Searching films with (10-10) faces that contain selenium for a given minimum direct gap

To find which of 16 films with (10-10) faces that contain selenium reaches a minimum direct gap of 0.527 eV (within 0.050 eV), I ran PBEsol in VASP on one candidate after another. The table below lists the mean nearest-neighbour distance of every candidate, as known from earlier calculations.

```json
[
  {"candidate": "Al5GaSeC3S2(10-10)", "crystal structure": "–", "film": "10 Å, Ga at the surface", "mean nearest-neighbour distance (Å)": 2.02},
  {"candidate": "Zn2TeSe(10-10)", "crystal structure": "–", "film": "7 Å, Se at the surface", "mean nearest-neighbour distance (Å)": 2.44},
  {"candidate": "ScAl5SeC3S2(10-10)", "crystal structure": "–", "film": "10 Å, Sc at the surface", "mean nearest-neighbour distance (Å)": 2.04},
  {"candidate": "MgSe(10-10)", "crystal structure": "wurtzite", "film": "3.7 Å", "mean nearest-neighbour distance (Å)": 2.49},
  {"candidate": "Cd3Hg3TeSe2S3(10-10)", "crystal structure": "P31m", "film": "12.8 Å", "mean nearest-neighbour distance (Å)": 2.54},
  {"candidate": "Al5InSeC3S2(10-10)", "crystal structure": "–", "film": "10 Å, In at the surface", "mean nearest-neighbour distance (Å)": 2.05},
  {"candidate": "ZnSe(10-10)", "crystal structure": "P6_3mc", "film": "10.4 Å", "mean nearest-neighbour distance (Å)": 2.38},
  {"candidate": "Pb6SeS5(10-10)", "crystal structure": "P-3m1", "film": "3.6 Å", "mean nearest-neighbour distance (Å)": 2.63},
  {"candidate": "Cd4Se3S(10-10)", "crystal structure": "–", "film": "15 Å, S at the surface", "mean nearest-neighbour distance (Å)": 2.56},
  {"candidate": "CdSe(10-10)", "crystal structure": "wurtzite", "film": "7.5 Å", "mean nearest-neighbour distance (Å)": 2.57},
  {"candidate": "Al6SeC3S2(10-10)", "crystal structure": "–", "film": "10 Å, Al at the surface", "mean nearest-neighbour distance (Å)": 2.01},
  {"candidate": "Pb3Te2Se(10-10)", "crystal structure": "P-3m1", "film": "15.5 Å", "mean nearest-neighbour distance (Å)": 3.02},
  {"candidate": "Cd3Te2Se(10-10)", "crystal structure": "–", "film": "12 Å, Se at the surface", "mean nearest-neighbour distance (Å)": 2.69},
  {"candidate": "Mg6Te5Se(10-10)", "crystal structure": "P-3m1", "film": "7.1 Å", "mean nearest-neighbour distance (Å)": 2.66},
  {"candidate": "HgSe(10-10)", "crystal structure": "wurtzite", "film": "7.5 Å", "mean nearest-neighbour distance (Å)": 2.59},
  {"candidate": "Mg3Se2S(10-10)", "crystal structure": "P-3m1", "film": "6.6 Å", "mean nearest-neighbour distance (Å)": 2.44}
]
```

For films with (10-10) faces that contain selenium, earlier results show that those with a larger mean nearest-neighbour distance mostly have a smaller minimum direct gap, so I used that to guide the choice.

I began with Mg6Te5Se(10-10). Its minimum direct gap comes out at 0.931 eV. Since the value is too high, the next choice is Cd3Te2Se(10-10), whose mean nearest-neighbour distance is larger at 2.69 Å. The result is 1.136 eV. That result for Cd3Te2Se(10-10) goes against the trend, so the mean nearest-neighbour distance alone doesn't decide it. I continued from this point. Since the value is too high, the next choice is Pb3Te2Se(10-10), whose mean nearest-neighbour distance is larger at 3.02 Å. The result is 0.534 eV. This is the one, and the search ends here.